A search through point defects in crystals that contain bismuth for a wanted change in volume per atom

The question in this part is which of 11 point defects in crystals that contain bismuth has a change in volume per atom of -1.2 %, within 0.1 %, where the change in volume per atom is calculated for one candidate at a time with PBE+D3(BJ) in GPAW. The table below gives the distance to the site's neighbours for each candidate, taken from earlier calculations.

```
candidate	crystal structure	defect	mean distance to neighbours (Å)
Bi2TeSe	P3m1	5.56% Sn	3.148
BiSb3Te4S2	Cm	Pb-doped, cell of 30 atoms	2.945
BiTe	P-3m1	In-doped, cell of 36 atoms	3.069
BiSbTe2Se	Pm	25% P	2.714
Bi2Te2Se	P2/m	12.5% I	3.331
BiSeI	Pnma	12.5% As	2.814
Bi3TeSe2	P-3m1	8.33% P	2.744
BiSb3Te4Se2	Cm	Pb-doped, cell of 30 atoms	3.150
BiSbS3	Cm	Pb-doped, cell of 30 atoms	2.754
Bi2TeSe2	R-3m	14.3% As	3.038
MnBi2Te4	R-3m	I-doped, cell of 28 atoms	3.004
```

Among point defects in crystals that contain bismuth, previous results suggest that when the distance to the site's neighbours is larger, the change in volume per atom is mostly larger too, so this relation was used to select candidates.

The first candidate is Bi2Te2Se with 12.5% I, whose change in volume per atom comes out as 1.5 %.

Since the result is too high, I chose a crystal with a smaller distance to the site's neighbours next, namely In-doped BiTe (3.069 Å), and it gives -0.7 %.

According to a straight line through the last two results, a distance to the site's neighbours of about 3.009 Å should meet the target. The closest of the remaining crystals is I-doped MnBi2Te4, with 3.004 Å, which gives 0.2 %.

Against the rule of thumb, I-doped MnBi2Te4 moved the result further from the target, which shows that the distance to the site's neighbours alone does not decide the outcome, and the search goes on. Because the last result is too high, BiSeI with 12.5% As was taken next, as its distance to the site's neighbours of 2.814 Å is smaller, and the calculation gives -0.5 %.

Because the last result is too high, Pb-doped BiSbS3 was taken next, as its distance to the site's neighbours of 2.754 Å is smaller, and the calculation gives -1.2 %.

As this falls within the allowed deviation from -1.2 %, this crystal is the one that was sought, and the search stopped here.